The question here is at which biaxial strain in the (0001) plane the elastic constant C11 of AlN (wurtzite) reaches 389 GPa, within 2 GPa. We answer it with calculations using PBEsol in Quantum ESPRESSO. Results can be looked up for the settings -1, -0.5, 0, +0.5 and +1 %, but not for any intermediate setting.

We start at 0 %, which gives 380 GPa. This value is too low. With only one run we cannot tell in which direction to move, so we try +1 % next and get 363 GPa.

A straight line through the last two runs reaches the target at about -0.53 %. The nearest setting available is -0.5 %, which gives 389 GPa. The result lies within the tolerance, and no further runs are needed.